For Ni3P (I-4), the aim is a uniaxial stress of 1.8 GPa, within 0.4 GPa. The strain along [001] under uniaxial stress is varied, and each setting is calculated with r2SCAN in VASP. Calculations are available only at -2.4, -1.2, +1.2 and +2.4 %.

The first setting tried is +2.4 %. It gives 3.3 GPa. The value so far is too high. It is known that more stretching needs more tensile stress. The next run therefore uses +1.2 %, which gives 1.7 GPa. This result is within the tolerance. No further run is needed.